For Au2P3 (C2/m), which strain along [010] under uniaxial stress gives a uniaxial stress of 0.9 GPa within 0.2 GPa? Calculations with PET-MAD-S 1.6 in UPET 0.3.1 decide. The admissible settings are -1.6, -0.8, +0.8 and +1.6 %, and no others.

First result, at −0.8 %, is −0.6 GPa.
The value is too low. Given that more stretching needs more tensile stress, the appropriate next setting is +0.8 %. The run with +0.8 % gives 0.9 GPa.
The result lies within the tolerance around the target 0.9 GPa. The search stops after two runs.